This entry records a search among 13 crystals that contain titanium for one with a shear modulus of 74 GPa, to within 3 GPa. Candidates are calculated one after another using MACE-MPA-0+D3(BJ) in MACE 0.3.16.

The table below lists the volume per atom of the candidates, taken from previous calculations.

| candidate | structure | volume per atom (Å³) |
|---|---|---|
| SrTiO3 | cubic perovskite | 12.02 |
| Ti4Ni4SiGe3 | P-43m | 14.42 |
| ZrHf4Ti3S16 | P-3m1 | 20.77 |
| TiO2 | P4_2/mnm | 10.48 |
| TiPtS4 | P2/m | 18.82 |
| ZrHfTiSiO8 | I-4m2 | 11.73 |
| Ti2AlCuO6 | R3 | 9.90 |
| TiMnIrGe | F-43m | 13.44 |
| Mg4HfTiS8 | P222_1 | 20.31 |
| Ti2N2O | Cmc2_1 | 15.99 |
| ZrTiO4 | Pmc2_1 | 18.42 |
| ZrHfTi2Se8 | Pm | 21.24 |
| Na4TiZn2SnSe6S2 | Cm | 24.14 |

Previous results for crystals that contain titanium point to an opposing tendency, namely that a larger volume per atom mostly accompanies a lower shear modulus. This informs the choice. For Ti2N2O, the first candidate, the calculation gave 23 GPa. Too low. Following the rule of thumb, Ti2AlCuO6 was chosen next for its smaller volume per atom of 9.90 Å³, and it gave 79 GPa. Drawing a straight line through the previous two results pointed to a volume per atom of about 10.44 Å³. Among those left, TiO2 (10.48 Å³) was closest. Its result was 100 GPa. Against expectation, TiO2 gave a result further from the target. The volume per atom does not account for everything, and the search goes on. As the value is too high, the search moved to a larger volume per atom, choosing Ti4Ni4SiGe3 (14.42 Å³). The calculation gave 72 GPa. The result matches the target of 74 GPa, so this is the crystal that was looked for. The search took four runs.